**Searching crystals that contain fluorine for a target minimum direct gap**

Among 12 crystals that contain fluorine, one with a minimum direct gap of 4.470 eV (tolerance 0.200 eV) is sought. Each candidate is calculated in turn with PBE in CP2K 2026.2.

Each candidate's mean atomic mass is known beforehand and given below.

| candidate | mean atomic mass (u) |
|---|---|
| YSc2F9 (Cmmm) | 29.2 |
| Ba2Zr2N3F3 (P-4m2) | 55.6 |
| Ba2ClOF (Cmme) | 69.0 |
| BiF3 (Fm-3m) | 66.5 |
| YF3 (Pnma) | 36.5 |
| Rb2ClF (Pma2) | 56.3 |
| KNbF6 (P4_2/mcm) | 30.7 |
| SrF2 (fluorite) | 41.9 |
| Os2P2NF (Pc) | 79.2 |
| Cs2GaTlBr3F3 (R3m) | 83.7 |
| SrBIF4 (F-43m) | 43.0 |
| BaBrF (P4/nmm) | 78.7 |

For crystals that contain fluorine, earlier results link a higher mean atomic mass mostly to a smaller minimum direct gap. The next candidate is picked accordingly.

Start with Ba2ClOF: 3.200 eV.

Too low, hence Rb2ClF, with mean atomic mass 56.3 u, which is lower. It gives 4.607 eV.

The result meets 4.470 eV within the tolerance, and this crystal is the one looked for.